Finding the strain along [010] under uniaxial stress that gives ZrTiO4 (Pmma) a chosen band gap

Using PBEsol in SIESTA, we look for the strain along [010] under uniaxial stress that brings the band gap of ZrTiO4 (Pmma) to 2.066 eV, within 0.005 eV. Any answer must be taken from the settings that can actually be run, which are -1.5, -0.75, 0, +0.75 and +1.5 %.

A first calculation at 0 % yields 2.007 eV. Too low, then, and with one run there is no telling which direction helps. A run at -0.75 % follows and yields 2.035 eV.

The linear estimate based on the last two results is about -1.58 %, so the next run is at -1.5 %, the nearest available setting. It gives 2.066 eV. That is within the tolerance, and the search is complete.